# Adjustment of biaxial strain in the (010) plane to reach a prescribed strain normal to the plane for Si2GeSnO8 (Pm)

For Si2GeSnO8 (Pm), the biaxial strain in the (010) plane giving a strain normal to the plane of 1.57 % within 0.10 % is located with SevenNet-0 calculations in SevenNet. Only -2, -1, +1 and +2 % are supported as settings for new runs.

The calculation at -1 % yields 0.75 %. It is known that a crystal that is stretched in a plane usually gets thinner across it. With the current value too low, -2 % was therefore chosen next, and 1.56 % was obtained. With this, 1.57 % is matched within the tolerance after two runs, and the search is closed.